### A search through crystals of space group Pm for a given mean nearest-neighbour distance

One of 10 crystals of space group Pm is wanted with a mean nearest-neighbour distance of 2.704 Å, within 0.030 Å. Candidates are calculated one at a time with PET-OMat-S, using UPET 0.3.1. The following table gives the known mean atomic mass for every candidate.

| candidate | mean atomic mass (u) |
|---|---|
| Mn3Fe2Ni4Pt3 | 91 |
| HfSiGe3SnN8 | 47 |
| NbVRu2O8 | 39 |
| Co2NiIrSi4 | 60 |
| Mg2ZnCdSe4 | 68 |
| NbWCN | 76 |
| Ta5Nb2WC6 | 96 |
| Cu2Ag3PdSn2 | 99 |
| RhRu3W2Mo2 | 121 |
| AlIn3As2P2 | 73 |

Among crystals of space group Pm, the mean atomic mass and the mean nearest-neighbour distance tend to rise together in earlier results, so a higher mean atomic mass points to a larger mean nearest-neighbour distance. This helps decide where to look. To start with, NbVRu2O8 is calculated and gives 1.959 Å. Being too low, the result points towards a higher mean atomic mass, so Ta5Nb2WC6 is tried next. Its mean atomic mass is 96 u, and it yields 2.190 Å. The result falls short, which calls for a crystal with a higher mean atomic mass. The choice falls on RhRu3W2Mo2, at 121 u, and the calculation gives 2.725 Å. This result is close enough to the target of 2.704 Å, which makes this crystal the one sought.